Sought: a crystal among 12 crystals that contain tin whose maximum zone-centre phonon frequency without LO shift is 489.45 cm⁻¹, within 30.00 cm⁻¹. The maximum zone-centre phonon frequency without LO shift is obtained with r2SCAN in the unnamed plane-wave code, for one candidate at a time.

For each candidate, the volume per atom had already been calculated. These values are collected in the table below.

| candidate | structure | volume per atom (Å³) |
|---|---|---|
| In7Au4Sn | P-43m | 23.76 |
| SnPb | I-4m2 | 30.04 |
| In3Sn | C2/m | 26.67 |
| Si2GeSnO8 | Cmmm | 9.18 |
| CdSnAsP | I2_12_12_1 | 26.88 |
| HfSnO4 | P2_1/c | 12.35 |
| SnB3 | R-3m | 12.05 |
| MgSnN2 | P3m1 | 14.03 |
| SiSn | P6_3mc | 27.20 |
| CoAuSn | I4/mmm | 17.02 |
| SrSn2PbO6 | P4/mmm | 13.46 |
| CdSnS2 | P4/mmm | 22.25 |

Earlier results for crystals that contain tin show that those with a larger volume per atom mostly have a lower maximum zone-centre phonon frequency without LO shift. This was used to guide the choice of candidates.

For the first candidate, SnPb, a value of 102.00 cm⁻¹ is found.

With the result too low, CdSnS2 is taken next, as its volume per atom of 22.25 Å³ is smaller. It gives 189.43 cm⁻¹.

The last value lies below the target. Moving to a smaller volume per atom, MgSnN2 (14.03 Å³) is calculated, and 676.09 cm⁻¹ is obtained.

A straight line through the last two results puts the target at a volume per atom of about 17.18 Å³. Of the remaining candidates, CoAuSn comes closest (17.02 Å³), and it gives 220.22 cm⁻¹.

Outcome of the search: no match found. The interval from 14.03 Å³ to 17.02 Å³ in volume per atom was pointed to by the data and by the selection rule, and no untried candidate is located there. The closest value, 676.09 cm⁻¹, belongs to MgSnN2.